Dependence of the volume per atom of TiFeCoPt (P4mm) on the strain along [110] under uniaxial stress

At what strain along [110] under uniaxial stress does the volume per atom of TiFeCoPt (P4mm) come to 13.63 Å³, within 0.01 Å³? To find out, calculations were run with PET-OMat-S in UPET 0.3.1. Calculations are available only at the settings 0, +1, +2 and +3 %.

At 0 %, the first calculation yields 13.56 Å³. It is established that stretching a crystal usually gives it more volume. Since the value so far is too low, the search moved to +2 %, where the calculation gave 13.71 Å³.

A straight line through the last two runs reaches the target at about +0.9 %. The nearest available setting is +1 %, which gives 13.63 Å³. This is close enough to the target of 13.63 Å³, and the search stops.

For reference, the runs described above are given below in the order in which they were made.

| strain (%) | volume per atom (Å³) |
|---|---|
| 0 | 13.56 |
| 2 | 13.71 |
| 1 | 13.63 |